We sought the biaxial strain in the (0001) plane at which NiTe2 (CdI2 type) had an in-plane stress of -1.40 GPa, within 0.30 GPa, and answered the question with PBE+D3(BJ) in VASP. Only the settings -2, -1, +1 and +2 % were open to calculation.

The first run, at +1 %, gave 1.36 GPa. Because more stretching needs more tensile stress, and the value up to this point was too high, -2 % was taken as the next setting. It yielded -2.88 GPa.

By a linear estimate through the last two points, the target lay at about -1.0 %. At -1 %, the nearest setting that could be used, the result was -1.48 GPa. This result met the target of -1.40 GPa within the tolerance, which ended the search after three runs.